## Crystals of space group P6_3/mmc screened for density

Among 12 crystals of space group P6_3/mmc, I searched for one with a density of 11.58 g/cm³, within 0.40 g/cm³. The calculations used PBEsol in the unnamed code, one candidate per run. For all candidates, the mean atomic mass is known beforehand:

```
candidate  mean atomic mass (u)
S                          32.1
MgO                        20.2
Ti2CdC                     55.0
Ru2AlC                     60.3
Na                         23.0
Pd                        106.4
Pb                        207.2
Be3N2                      11.0
GaS                        50.9
Be2Re                      68.1
Cs                        132.9
NiO2                       30.2
```

Earlier results for crystals of space group P6_3/mmc show that those with a higher mean atomic mass mostly have a higher density. I used that to choose among the candidates. I started with Ti2CdC, which gives 6.28 g/cm³. The result is below the target. I moved to a crystal with a higher mean atomic mass, Cs with 132.9 u. It comes out at 1.99 g/cm³. Cs took the result further from the target. That shows the mean atomic mass is only a rough guide. To raise the value, the next candidate is Pb, with a higher mean atomic mass of 207.2 u. It gives 11.50 g/cm³. That settles it, after three runs in total.